Among 12 sheets that contain germanium, we looked for one with a band gap of 1.671 eV, within 0.070 eV. The band gap was calculated with rev-vdW-DF2 in VASP 6.6.1, candidate by candidate. Earlier work had computed the mean nearest-neighbour distance for all candidates. The values follow.

```
candidate                    form  mean nearest-neighbour distance (Å)
GeSn2Se6             single layer                               2.6542
GeC         turned 180°, C over C                               1.8652
In2GeTe4                 2 layers                               2.9155
Ge3SnSe4                 2 layers                               2.5941
MnGeP2Se6                2 layers                               2.3355
GeSnBi4Se8           single layer                               2.8374
CdGeSe2              single layer                               2.6064
GeO                      5 layers                               2.0821
Ge3Sb2O9                 2 layers                               1.7931
GeBi2Te3Se   parallel, Te over Bi                               2.9983
Ge2PbC3              single layer                               1.9622
GaGeSbTe4            single layer                               2.9067
```

The choice followed earlier results for sheets that contain germanium. In these, the band gap was mostly smaller where the mean nearest-neighbour distance was larger.

First came GeO. Its band gap was 1.196 eV. The value fell short, so we moved to a smaller mean nearest-neighbour distance. GeC, at 1.8652 Å, gave 1.653 eV. The crystal matched the target. We stopped here.